Selection of a crystal with a given mean nearest-neighbour distance from crystals that contain tungsten

Sought is a crystal among 12 crystals that contain tungsten whose mean nearest-neighbour distance is 2.050 Å (within 0.030 Å). Candidates are calculated one after the other with PBEsol, using Quantum ESPRESSO. The candidates are listed with their known mean atomic mass.

| candidate | mean atomic mass (u) |
|---|---|
| ZnCuW2O8 (P2) | 52 |
| Ag2W3O9 (P-3m1) | 65 |
| VW2CN2 (P3m1) | 76 |
| ZrWTe2Se2 (P2/m) | 115 |
| WGe3Pb3O12 (R3) | 64 |
| TiW (Cmmm) | 116 |
| CrWCN (I-4m2) | 65 |
| WSi2 (P6/mmm) | 80 |
| CrWO4 (P-42_1m) | 50 |
| Nb2WCN2 (P-6m2) | 68 |
| W3SiC4 (P-43m) | 78 |
| Co7W (Fm-3m) | 75 |

Earlier results for crystals that contain tungsten show that those with a higher mean atomic mass mostly have a larger mean nearest-neighbour distance. This was used to guide the choice of candidates.

For Nb2WCN2, the first candidate, a mean nearest-neighbour distance of 2.182 Å is calculated. Too high a value is found, so the search moves to a lower mean atomic mass. For WGe3Pb3O12, with 64 u, 1.858 Å is obtained. Too low a value is found, so the search moves to a higher mean atomic mass. For Ag2W3O9, with 65 u, 2.041 Å is obtained. This crystal matches the target of 2.050 Å within the tolerance and is taken as the result of the search.